### Screening crystals of four elements by volume per atom

The question is which of 12 crystals of four elements reaches a volume per atom of 11.52 Å³, within 0.50 Å³. I compute the candidates one by one with PBEsol in VASP.

I already have the mean atomic mass for every candidate, as listed here.

```
candidate,structure,mean atomic mass (u)
In2NiAgPd,P3m1,101
HfTi2WO8,P2,49
Ti5Pt5Si2Ge3,R3m,99
TaNbSi2Ge2,Cm,79
GaIn3Sb3P,Cm,101
SrLa2P2Cl2,Cc,71
Sr2NbGaN4,P4mm,49
Nb4SbAsP2,Pc,79
Ti2TaVSi4,Pmmm,55
CaLa2Cu2O6,I4/mmm,49
ZrHf2NbO8,C222,56
LiZn3SbO6,R-3c,38
```

I chose candidates with this in mind: among crystals of four elements, earlier results show that the volume per atom is mostly larger where the mean atomic mass is higher.

The first candidate is GaIn3Sb3P, with a volume per atom of 30.60 Å³.

That is too high, so I take a crystal with a lower mean atomic mass next: LiZn3SbO6, with 38 u. It gives 11.64 Å³.

It matches the target of 11.52 Å³, so the search ends with this crystal.